Problem: which of 12 crystals of three elements has a formation energy of -2.01 eV/atom, within 0.08 eV/atom? The formation energy is calculated for one candidate at a time with PBE in Quantum ESPRESSO 7.5.

Before starting, we collect the mean nearest-neighbour distance of each candidate from earlier calculations in a table.

```json
[
  {"candidate": "HfTaSi", "structure": "Ima2", "mean nearest-neighbour distance (Å)": 2.663},
  {"candidate": "Zr3Ta3Sb4", "structure": "Amm2", "mean nearest-neighbour distance (Å)": 2.881},
  {"candidate": "ZrTi2N3", "structure": "P-3m1", "mean nearest-neighbour distance (Å)": 2.169},
  {"candidate": "BSbP2", "structure": "P-4m2", "mean nearest-neighbour distance (Å)": 2.210},
  {"candidate": "W2MoO9", "structure": "Cmmm", "mean nearest-neighbour distance (Å)": 1.911},
  {"candidate": "WMoO6", "structure": "P4mm", "mean nearest-neighbour distance (Å)": 1.819},
  {"candidate": "Ta2Co3Ru3", "structure": "Pmmm", "mean nearest-neighbour distance (Å)": 2.640},
  {"candidate": "TiAlNi2", "structure": "Heusler", "mean nearest-neighbour distance (Å)": 2.554},
  {"candidate": "CaZn3Te4", "structure": "Amm2", "mean nearest-neighbour distance (Å)": 2.716},
  {"candidate": "Ti4PdSi", "structure": "P-6m2", "mean nearest-neighbour distance (Å)": 2.554},
  {"candidate": "KAu2Br3", "structure": "Cmcm", "mean nearest-neighbour distance (Å)": 2.671},
  {"candidate": "K2CO3", "structure": "C2/c", "mean nearest-neighbour distance (Å)": 1.790}
]
```

For crystals of three elements, a larger mean nearest-neighbour distance mostly goes with a higher formation energy, as earlier results show. We use this to choose.

The first candidate is ZrTi2N3, whose formation energy comes out as -1.70 eV/atom. Too high, then. Next is W2MoO9, whose mean nearest-neighbour distance of 1.911 Å is smaller, and it yields -2.03 eV/atom. That result matches the target of -2.01 eV/atom, and the search stops after two runs.